At what pressure does the elastic constant C12 of GaAs (zinc blende) come to 75.9 GPa, within a tolerance of 1.0 GPa? This is settled by calculations at the PBEsol level in VASP. Calculations are, however, available only at 0, 2, 4 and 6 GPa, so the answer must be drawn from these settings alone.

The calculation at 4 GPa returns 66.7 GPa.

As the value is below the target and the direction is not yet known, a second point is taken at 0 GPa, giving 49.6 GPa.

A straight line through the last two runs reaches the target at about 6.2 GPa. The nearest available setting is 6 GPa, which gives 75.8 GPa.

This agrees with the target of 75.9 GPa to within the tolerance, and the search ends after three runs.

For reference, every run is gathered in the following table, arranged in the order in which it was made.

```
pressure (GPa)  C12 (GPa)
4                    66.7
0                    49.6
6                    75.8
```